We look for a crystal among 15 sheets that contain aluminium with a band gap of 2.34 eV, to within 0.03 eV. Each candidate is calculated separately, using r2SCAN in VASP.

The following table gives the mean nearest-neighbour distance for each candidate, as obtained in earlier calculations.

| candidate | mean nearest-neighbour distance (Å) |
|---|---|
| AlBP2 | 1.96 |
| Al6TeSe5 | 2.47 |
| Al3TeSeS | 2.42 |
| Al8Te4Se3S | 2.52 |
| Al4Te2SeS | 2.50 |
| Al8Te4SeS3 | 2.50 |
| Al2In2SeS3 | 2.36 |
| AlGa3In4Se2S6 | 2.38 |
| Al4TeSe2S | 2.43 |
| Al3In3Te2Se4 | 2.53 |
| AlGaSeS | 2.37 |
| AlB3N4 | 1.49 |
| Al5GaSe6 | 2.44 |
| AlGa3In2Se4S2 | 2.43 |
| Al2GaIn3Se3S3 | 2.48 |

Earlier results for sheets that contain aluminium show that those with a larger mean nearest-neighbour distance mostly have a smaller band gap. This guides which candidate to try next.

The search begins with Al2In2SeS3, whose band gap is 2.57 eV. The target lies below this result, so the search continues with Al5GaSe6, which has a larger mean nearest-neighbour distance of 2.44 Å. It yields 2.32 eV. That settles it after two runs: this crystal is the one we were looking for.